### Finding the strain along [100] under uniaxial stress at which Sr2RuO4 (I4/mmm) reaches a target transverse strain

Here the strain along [100] under uniaxial stress is varied until the transverse strain of Sr2RuO4 (I4/mmm) comes to 0.6 %, allowing 0.1 % either way. Each run is a PET-OMat-S calculation in UPET. Of all the settings one might want, only -2, -1, +1 and +2 % can actually be computed.

At +1 % the result is -0.3 %. Here it helps to recall that a crystal that is stretched in one direction usually shrinks across it. The value is currently too low, so the next run uses -1 % and gives 0.3 %. The linear estimate from the last two runs is about -2.0 %. The nearest setting I can use is -2 %, and it gives 0.6 %. That falls within the tolerance around the target, which ends the search.